Matching a required electron affinity within a set of films with (0001) faces that contain oxygen

This record covers a search among 10 films with (0001) faces that contain oxygen for an electron affinity of 5.080 eV within 0.200 eV. The electron affinity of each candidate was calculated individually, using LDA in Quantum ESPRESSO.

Previously calculated band gaps of the candidates are listed below.

```
candidate,crystal structure,film,band gap (eV)
LiNbO3(0001),R-3,13.9 Å,4.0
KLiNb2O6(0001),–,"9 Å, K at the surface",3.2
Al2O3(0001),–,"9 Å, Al at the surface",4.8
Al3InO6(0001),–,"9 Å, In at the surface",2.0
GeO2(0001),P3_221,9.4 Å,3.0
In2O3(0001),R-3c,7.2 Å,1.6
LiNb2HO6(0001),–,"9 Å, H at the surface",3.4
GaInO3(0001),R-3,18.6 Å,1.9
CdSnO3(0001),R-3,14.8 Å,1.5
NaLiNb2O6(0001),–,"9 Å, Na at the surface",4.0
```

Among films with (0001) faces that contain oxygen, earlier data showed band gap and electron affinity mostly moving in opposite directions: a larger band gap usually meant a smaller electron affinity. Candidates were picked accordingly.

The search started with GaInO3(0001), which gave 4.604 eV. The value was below the target. In2O3(0001) followed, with a smaller band gap of 1.6 eV, and yielded 5.247 eV. The requirement was met, and no further crystals were examined.